Calculations with PBE in the unnamed plane-wave code serve to find the biaxial strain in the (001) plane that brings the mean nearest-neighbour distance of Al4CuRu (P4/nmm) to 2.521 Å, to within 0.002 Å. Calculations are available only at -2, -1, 0, +1 and +2 %, so the answer must be chosen from these settings.

The search begins at +2 % with a value of 2.539 Å. It is known that stretching a crystal usually moves its atoms apart. The present value is too high, so the search moves to 0 % and obtains 2.521 Å. The result is within the tolerance, which ends the search after two runs.